Finding the pressure that gives SrZn2Sb2 (P-3m1) a chosen mean nearest-neighbour distance

At which pressure does the mean nearest-neighbour distance of SrZn2Sb2 (P-3m1) reach 2.77 Å, within 0.01 Å? This section answers the question with PET-MAD-S 1.6 calculations in UPET. Keep in mind that the settings are fixed in advance. Only 0, 2, 4, 6 and 8 GPa can be used.

The search begins with a run at 0 GPa, which gives 2.83 Å.

To correct a value that is too high, we use the fact that pressure usually brings the atoms closer together. This leads to 2 GPa, and the run gives 2.80 Å.

Following a straight line through the last two points, the target should lie near 4.0 GPa. So the next run is at 4 GPa, the closest setting, and gives 2.77 Å.

This meets the tolerance, and the search finishes.

All runs described so far are summarised below, in the order in which they were performed.

| pressure (GPa) | mean nearest-neighbour distance (Å) |
|---|---|
| 0 | 2.83 |
| 2 | 2.80 |
| 4 | 2.77 |